**Searching crystals of space group R3m that contain oxygen for a given formation energy**

Calculations with PBE in the unnamed plane-wave code, done one candidate at a time, were used to find which of 11 crystals of space group R3m that contain oxygen has a formation energy of -2.756 eV/atom, within 0.100 eV/atom.

Each candidate already has a calculated volume per atom from earlier work. These are the values:

```json
[
  {"candidate": "ZrHf2SiO8", "volume per atom (Å³)": 10.367},
  {"candidate": "BaTi2PbO6", "volume per atom (Å³)": 13.159},
  {"candidate": "ZrHf2SnO8", "volume per atom (Å³)": 11.157},
  {"candidate": "CuAg3SO", "volume per atom (Å³)": 20.585},
  {"candidate": "ZrHf2GeO8", "volume per atom (Å³)": 10.688},
  {"candidate": "Sc2Zn2CdO6", "volume per atom (Å³)": 13.220},
  {"candidate": "AlInCuO4", "volume per atom (Å³)": 11.510},
  {"candidate": "GaInFeO4", "volume per atom (Å³)": 12.251},
  {"candidate": "ScBiO3", "volume per atom (Å³)": 15.091},
  {"candidate": "Na2Nb2Te3O3", "volume per atom (Å³)": 21.500},
  {"candidate": "HgSiSnO", "volume per atom (Å³)": 24.006}
]
```

In crystals of space group R3m that contain oxygen, the volume per atom and formation energy have mostly moved together in earlier results: a larger volume per atom, a higher formation energy. That is used to pick the next candidate.

First candidate: ScBiO3, with a formation energy of -2.318 eV/atom. That is above target. Next is BaTi2PbO6, with a smaller volume per atom of 13.159 Å³. Result: -2.696 eV/atom. That is close enough to -2.756 eV/atom to be within the tolerance, so this crystal is the one sought.